### Picking from crystals that contain scandium the crystal closest to a target effective hole mass

Question: which of 9 crystals that contain scandium has an effective hole mass of 1.52 mₑ, within 0.05 mₑ? We calculate the effective hole mass with PBEsol in SIESTA, one candidate at a time. For every candidate, the band gap is available from earlier calculations. They are listed below.

| candidate | structure | band gap (eV) |
|---|---|---|
| Sc2AlN3 | Cm | 1.233 |
| ScAl4Ga2InP8 | Pm | 1.038 |
| Sc2AlN3 | R3 | 1.281 |
| Sc2AlInO6 | Cm | 3.521 |
| Sc2Al3GaN6 | Cm | 1.451 |
| Sr2ScNbO6 | P4/mmm | 0.625 |
| YScInN3 | I4mm | 0.542 |
| Ca2ScBiO6 | R-3 | 1.864 |
| ScInN2 | Fd-3m | 1.622 |

For crystals that contain scandium, earlier results point one way: a larger band gap mostly comes with a larger effective hole mass. The choice of candidate follows this.

1. ScInN2 first. Its effective hole mass is 0.62 mₑ.
2. Since that is too low, we pick a crystal with a larger band gap, namely Sc2AlInO6 at 3.521 eV. It gives 2.16 mₑ.
3. Too high. So next a crystal with a smaller band gap: Ca2ScBiO6, whose band gap is 1.864 eV. It gives 1.53 mₑ.

That settles it. This crystal is the one looked for.